**The biaxial strain in the (0001) plane at which Ba2LaSbO6 (R-3) has the wanted volume per atom**

Which biaxial strain in the (0001) plane puts the volume per atom of Ba2LaSbO6 (R-3) at 15.87 Å³, within 0.02 Å³? Calculations with PBEsol in VASP settle it. Runs are only available at -1.5, -1, -0.5 and 0 %.

The first run, at −0.5 %, gives 15.82 Å³.

Since stretching a crystal usually gives it more volume and the value so far is too low, 0 % is the next setting to try. It gives 15.90 Å³.

Neither −0.5 % nor 0 % gets within the tolerance of the target, although 15.87 Å³ lies between their results and no setting exists between them. 0 % is closest with 15.90 Å³, and interpolating between the two gives about −0.19 %.